In this search, the setting that changes is the biaxial strain in the (11-20) plane, and the goal is a volume per atom of 22.96 Å³ for AuSn (NiAs type), within 0.02 Å³. All runs use PET-OMAD-S in UPET 0.3.1. Only the following settings can be computed: 0, +1, +2 and +3 %.

The search opens at 0 %, with a result of 22.50 Å³.
With the current result too low, physics offers a clear hint: stretching a crystal usually gives it more volume. Following that hint, the search moves to +1 %, which gives 22.66 Å³.
The last two points, joined by a straight line, suggest about +2.9 %. So the next run is at +3 %, the nearest setting, with a result of 22.96 Å³.
The target of 22.96 Å³ has now been reached closely enough, and the search finishes after three runs.